## Finding a wanted transverse speed of sound among crystals that contain lithium

Which of 12 crystals that contain lithium has a transverse speed of sound of 1.95 km/s, within 0.10 km/s? Each candidate is calculated in turn. The calculations use PBEsol in the unnamed code.

The volume per atom of every candidate is known from earlier calculations. It is listed below.

```
candidate    structure  volume per atom (Å³)
LiLaGe          P6_3mc                22.685
Li2NbSbO6          R-3                10.504
LiBiPCl         Pmn2_1                22.885
NaLi3I4          Pm-3m                27.711
LiSc2Co        Heusler                15.993
Li3Al2GaO6        C2/m                 8.316
Li2HgSiSe4        Aem2                23.907
Li7SbO6             R3                 9.232
LiCoIrSi          P3m1                10.999
NaLiAl2O4         C2/m                 8.852
LiBS2            I-42d                14.471
NaLi3Nb4O12         C2                12.087
```

Earlier results for crystals that contain lithium show a trend. Those with a larger volume per atom mostly have a lower transverse speed of sound. This guides the choice. The rule applies only to crystals that contain lithium.

The opening candidate is LiCoIrSi, with a result of 3.39 km/s. Too high. The next pick is LiSc2Co, whose volume per atom is larger, at 15.993 Å³. The result is 2.63 km/s. Drawn straight through the last two results, the line meets the target near 20.461 Å³ in volume per atom. LiLaGe comes nearest of the rest, at 22.685 Å³. The value is 2.69 km/s. The value for LiLaGe lies further off than before. Other things besides the volume per atom matter. The search proceeds. With the value too high, NaLi3I4 is chosen next for its larger volume per atom of 27.711 Å³. Its result is 1.76 km/s. The value falls short. A smaller volume per atom should help. Li2HgSiSe4 has 23.907 Å³ and gives 1.65 km/s. With Li2HgSiSe4, the result drifted away from the target. So the volume per atom is only a rough guide. The search goes on. Since the value falls short of the target, the search moves to a smaller volume per atom and takes LiBiPCl (22.885 Å³). Its result is 1.92 km/s. The match is found. The search ends here, after six runs.